Among 10 crystals that contain magnesium, which one has a density of 3.00 g/cm³, within 0.20 g/cm³? We calculate the density one candidate at a time with PET-OMAD-S in UPET 0.3.1. Each candidate's mean atomic mass is already available, as listed here:

```
candidate             mean atomic mass (u)
MgZnBeTe3 (P3m1)                        80
MgHgTe2 (P6_3mc)                       120
MgAg3 (Cu3Au type)                      87
MgVOs2C4 (P4mm)                         63
Li2Mg3As2Te (P4/mmm)                    46
Mg5Ag (R32)                             38
Mg3CdHgSe4S (Pm)                        73
LiMg2 (P-3m1)                           19
MgCu2Te2 (P-4m2)                        81
Mg2TeSe (Cm)                            64
```

What guides the choice is a trend in earlier results for crystals that contain magnesium: where the mean atomic mass is higher, the density is mostly higher too. First up is MgAg3, which gives 8.53 g/cm³. We're above the target, so we pick Mg5Ag, whose mean atomic mass of 38 u is lower. That gives 3.11 g/cm³. So this is the crystal we were looking for.